For NbWTe2S2 (P3m1), we look for the strain along [1-100] under uniaxial stress that gives a density of 7.634 g/cm³ within 0.006 g/cm³. The density is calculated with PBE+D3(BJ), using GPAW 26.7.0. Only the following settings can be used in a run: 0, +0.8, +1.6 and +2.4 %.

Starting at 0 %, the calculation gives 7.748 g/cm³. The next run uses +0.8 % and gives 7.710 g/cm³. This choice follows from two facts: the value so far is too high, and stretching a crystal usually lowers its density. A linear estimate from the last two runs puts the target near +2.40 %. We use the closest available setting, +2.4 %. It gives 7.635 g/cm³. No further runs are needed, because this value is within the tolerance. In total, the search took three runs.

Here are all the runs from the steps above, in the order in which they were made.

| strain (%) | density (g/cm³) |
|---|---|
| 0 | 7.748 |
| 0.8 | 7.710 |
| 2.4 | 7.635 |